# Selection of films that contain aluminium by band gap

Which of 13 films that contain aluminium has a band gap of 0.603 eV, within a tolerance of 0.100 eV? To answer this, the band gap is computed for each candidate in turn with PBEsol in VASP 6.6.1.

The mean nearest-neighbour distances of the candidates are known from previous calculations and are given below.

```
candidate         crystal structure                     film  mean nearest-neighbour distance (Å)
Al2Ge2O7(001)                  C2/c                    4.6 Å                               1.7010
Al2GaAs2P(100)                 Imm2                    4.0 Å                               2.3500
Al4CuRu(100)                   I422                   11.9 Å                               2.4920
Al5As2P3(110)                     –  10 Å, As at the surface                               2.3612
Al3CoPtIr(110)                 P4mm                    6.1 Å                               2.5128
AlB2(11-20)                  P6/mmm                   12.0 Å                               1.9172
ScAl3N4(11-20)                 P3m1                    8.0 Å                               1.8730
Al4Co(001)                     I4/m                    5.7 Å                               2.5345
Ti2AlRu(110)                 P4/mmm                    4.4 Å                               2.5452
AlGa3InP5(11-20)                R3m                    3.9 Å                               2.3086
Ti2AlCu(110)                   Pmmm                    4.6 Å                               2.5601
Al2B3SbN6(11-20)                  –   9 Å, Sb at the surface                               1.6142
NbAlRu2(110)                 P4/mmm                    6.5 Å                               2.5859
```

Prior results for films that contain aluminium suggest that the band gap is mostly smaller where the mean nearest-neighbour distance is larger, and the search makes use of this relation. The initial candidate, AlB2(11-20), gives a value of 0.000 eV. As the result is too low, Al2Ge2O7(001) is chosen next, its mean nearest-neighbour distance of 1.7010 Å being smaller. It produces 3.285 eV. Joining the last two results by a straight line indicates a mean nearest-neighbour distance of roughly 1.8775 Å for the target. The nearest remaining candidate is ScAl3N4(11-20) (1.8730 Å), which gives 2.537 eV. Taken together with the guiding rule, the results place the mean nearest-neighbour distance of the desired crystal between 1.8730 Å and 1.9172 Å, in keeping with the target of 0.603 eV. No candidate yet to be examined has a mean nearest-neighbour distance in this range, and the search therefore concluded without a result. Of the crystals computed, AlB2(11-20) came closest, with 0.000 eV.